The aim is to find which of 11 crystals of space group C2 has a formation energy of −2.91 eV/atom, within 0.10 eV/atom. The formation energy is calculated for one candidate at a time with PBE in VASP.

The mean nearest-neighbour distance of each candidate is known from earlier calculations and is listed below.

| candidate | mean nearest-neighbour distance (Å) |
|---|---|
| W2MoSi3Ge3 | 2.620 |
| K2Hg3Ge2Te8 | 2.777 |
| TiSiO4 | 1.674 |
| CuAuSn4Pb4 | 2.858 |
| Si4Ge6SnPb | 2.488 |
| SiGe3O8 | 1.709 |
| Zr7HfSi8 | 2.593 |
| YScTa2O8 | 1.968 |
| Ge3SeS5 | 2.265 |
| In2Cu2Se3S | 2.420 |
| Ag6TeSBr2 | 2.636 |

Among crystals of space group C2, a larger mean nearest-neighbour distance has mostly gone with a higher formation energy in earlier results. The choice of candidates follows this trend. Si4Ge6SnPb is calculated first and gives 0.13 eV/atom. To bring the value down, TiSiO4 is calculated next, with a smaller mean nearest-neighbour distance of 1.674 Å. It yields −2.91 eV/atom. The result matches the target of −2.91 eV/atom within the tolerance, so this crystal is the one sought.